We want to find the pressure at which the Drude plasma energy of MoSi2 (I4/mmm) reaches 2.59 eV, within 0.01 eV. We answer this with calculations using PBEsol in VASP 6.6.1. Only the following settings are possible for the runs: 0, 3, 6 and 12 GPa.

We start at 0 GPa. The result is 2.40 eV. The search started at one end of the range, and the result was too low. That leaves only the settings on one side. I chose 6 GPa for the next run. The result was 2.50 eV. A straight line through the last two runs reaches the target at about 11.4 GPa. The nearest setting we can use is 12 GPa. It gives 2.59 eV. That is close enough to the target of 2.59 eV. The search stops here.